The goal is the biaxial strain in the (001) plane at which Al2B3N5 (C2) has a minimum direct gap of 3.95 eV, to within 0.01 eV. Each run uses PBE+D3(BJ) in CP2K. All crystal structures had been relaxed with PBEsol before these calculations. The available settings are -3, -1.5, 0, +1.5 and +3 %. No others can be computed.

The first setting tried is 0 %. It yields 3.85 eV. The value is too low. One run cannot tell the direction. We try −1.5 % next and get 3.80 eV. By a linear estimate, the target lies at about +3.0 %. The closest available setting is +3 %, and it gives 3.95 eV. This is within the tolerance. The search ends.